Here we look for a biaxial strain in the (001) plane that brings the density of Mn6AlGa (Cmmm) to 6.914 g/cm³. The tolerance is 0.010 g/cm³. The runs use PET-OMat-S in UPET. The calculations can be done at 0, +0.8, +1.6 and +2.4 %. No other settings are available.

First run: at +0.8 %, we get 7.042 g/cm³. With the value too high, we look to what we know: stretching a crystal usually lowers its density. This points to +2.4 %, which gives 6.914 g/cm³. Good, that is within the tolerance. No more runs are needed.